At which pressure does the volume per atom of Al2Cd4AgIr (R3m) reach 19.2 Å³, within 0.2 Å³? Calculations with PET-OMat-S in UPET answer the question. Calculations are available only at 0, 5, 10, 15 and 20 GPa.

Starting at 0 GPa, the result is 20.5 Å³. The value found up to this point is too high. Pressure lowers the volume per atom, so the search moves to 10 GPa, where the result is 18.2 Å³. The last two runs, joined by a straight line, point to about 5.7 GPa. The nearest setting on offer is 5 GPa. It gives 19.1 Å³. That is close enough to the target of 19.2 Å³, and the search stops here.